Adjustment of biaxial strain in the (100) plane to set the in-plane stress of PdIrSiGe (Pm)

The aim was to find the biaxial strain in the (100) plane at which the in-plane stress of PdIrSiGe (Pm) reached -3.3 GPa, within 0.7 GPa. This was answered with LDA calculations in the unnamed code. Runs were possible only at the following settings: -2.4, -1.2, +1.2 and +2.4 %.

The first run, at +2.4 %, gave 7.1 GPa. Because more stretching needs more tensile stress and the value so far was too high, the setting -1.2 % was tried next. It gave -3.8 GPa. This was close enough to -3.3 GPa, and the search was closed after two runs. Interpolating between the runs gave about -1.03 % for exactly -3.3 GPa.